At which biaxial strain in the (110) plane does the volume per atom of GaP (zinc blende) reach 20.88 Å³, within 0.04 Å³? Calculations with MACE-MPA-0 in MACE answer this. The available settings are limited to -1, 0, +1 and +2 %.

The first run, at -1 %, gives 20.62 Å³.

So far the value is too low. It is known that stretching a crystal usually gives it more volume. This points to +1 % as the next setting. The result is 21.16 Å³.

Joined by a straight line, the last two runs reach the target at about 0.0 %. So the next run is at 0 %, the nearest setting available. It gives 20.88 Å³.

This is within the tolerance of the target. The search ends with three runs in total.